The question in this section is which of 10 crystals with the fluorite structure has a volume per atom of 9.065 Å³, to within 0.400 Å³. The volume per atom was calculated one candidate at a time with LDA in GPAW 26.7.0.

The mean atomic mass of each candidate is already known and is listed in the table below.

| candidate | mean atomic mass (u) |
|---|---|
| PtGe2 | 113.45 |
| SiO2 | 20.03 |
| GeO2 | 34.88 |
| PdGe2 | 83.89 |
| RhO2 | 44.97 |
| AuSn2 | 144.80 |
| LaH2 | 46.98 |
| CeO2 | 57.37 |
| CoSi2 | 38.37 |
| NiGe2 | 67.98 |

The choice of candidates was guided by earlier results for crystals with the fluorite structure, in which a higher mean atomic mass is mostly accompanied by a larger volume per atom. I began with PtGe2, which gives 17.576 Å³. Since the result is too high, I moved to LaH2, whose mean atomic mass is lower at 46.98 u, and this gives 14.303 Å³. The value is above the target, so the next candidate has a lower mean atomic mass. This is SiO2 (20.03 u), which gives 7.716 Å³. A linear estimate based on the last two results suggests a mean atomic mass of about 25.55 u. Of the remaining crystals, GeO2 (34.88 u) lies nearest to this, and its result is 8.810 Å³. Since this is within the tolerance, the search ended here with the crystal that was being looked for, having needed four runs.